### Screening crystals of space group I-4m2 by Debye temperature

Using MACE-MPA-0 in MACE, we searched among 11 crystals of space group I-4m2 for one whose Debye temperature is 281.40 K, allowing a deviation of 10.00 K, and calculated the candidates one by one.

For each of the candidates, the mean nearest-neighbour distance is available from previous calculations, as shown below.

```
candidate   mean nearest-neighbour distance (Å)
NbAl2Ir                                    2.74
In2CuSbSe2                                 2.61
FeCoPt2                                    2.67
In2CuBiSe2                                 2.63
CdHgTeSe                                   2.76
Zn3Se2S                                    2.43
ZrHfTiSiO8                                 1.80
In5As2P3                                   2.61
TaFeO4                                     2.00
In2CuAsSe2                                 2.56
Hf2SiSnO8                                  1.85
```

Since earlier work on crystals of space group I-4m2 found that a larger mean nearest-neighbour distance usually accompanies a lower Debye temperature, the candidates were chosen with this in mind.

We began with Hf2SiSnO8 and obtained a Debye temperature of 395.80 K.

This is too high, so we turned next to a crystal with a larger mean nearest-neighbour distance, namely TaFeO4, whose mean nearest-neighbour distance is 2.00 Å. It gave 440.78 K.

The result for TaFeO4 moved away from the target, contrary to the rule of thumb, so the mean nearest-neighbour distance is evidently not all that counts. We continued the search from there. With the value above the target, we moved to Zn3Se2S, whose mean nearest-neighbour distance of 2.43 Å is larger, and found 286.09 K.

With this result the sought crystal had been found, and no further candidates were examined.